# Biaxial strain in the (0001) plane as a control on the density of WMoSe2S2 (P-6m2)

Calculations with PBE+D3(BJ) in VASP are used to determine the biaxial strain in the (0001) plane at which WMoSe2S2 (P-6m2) has a density of 8.058 g/cm³, to within 0.030 g/cm³. It should be kept in mind that the calculations were restricted to -4.5, -3, -1.5 and 0 %.

A first calculation at 0 % gives a value of 7.495 g/cm³. The current value is too low, and the physics offers a clear guide here: stretching a crystal usually lowers its density. Following this, the search turns to −1.5 %, where the value is 7.681 g/cm³. A straight line through the last two runs reaches the target at about −4.5 %. The nearest available setting is −4.5 %, which gives 8.077 g/cm³. With the result now inside the tolerance, the search ends. It required three runs in all.

Taken together, the runs described above are shown in the table that follows, in the order they were completed.

| strain (%) | density (g/cm³) |
|---|---|
| 0 | 7.495 |
| −1.5 | 7.681 |
| −4.5 | 8.077 |